On the choice of strain along [100] under uniaxial stress that gives GaTlTeSe (Fmmm) a desired mean nearest-neighbour distance

We ask what strain along [100] under uniaxial stress brings the mean nearest-neighbour distance of GaTlTeSe (Fmmm) to 2.7409 Å, allowing a deviation of 0.0020 Å. The answer is sought through calculations with PBE in GPAW 26.7.0. The calculations, however, can be carried out only at the settings -2, -1, 0, +1 and +2 %, and the answer must therefore be sought among these values.

The first run, at 0 %, gives 2.7507 Å. It is known that stretching a crystal usually moves its atoms apart. With the current value too high, this fixes the side on which the search must continue, and the run with −2 % returned 2.7287 Å.

The last two runs, joined by a straight line, suggest that the target is reached at about −0.9 %. We therefore take −1 %, the nearest setting, and obtain 2.7396 Å. That is close enough to 2.7409 Å, so no further run is needed.